**Adjustment of pressure to obtain a given shortest interatomic distance in SnSe2 (2H-MoS2 type)**

This section determines the pressure at which the shortest interatomic distance of SnSe2 (2H-MoS2 type) reaches 2.773 Å, within 0.002 Å. The question is answered by calculations with PBEsol in the unnamed plane-wave code. The set of permitted settings comprises -2, -1, 0, 0.3, 0.7, 1.5, 3, 5, 7.5 and 10 GPa and nothing beyond these.

The first run, at 1.5 GPa, gives 2.765 Å.

The result so far is too low. The relation that pressure usually brings the atoms closer together determines the side on which the search continues, and the calculation at 0.7 GPa yields 2.772 Å. The result is therefore close enough to the target of 2.773 Å, and the search ends after two runs.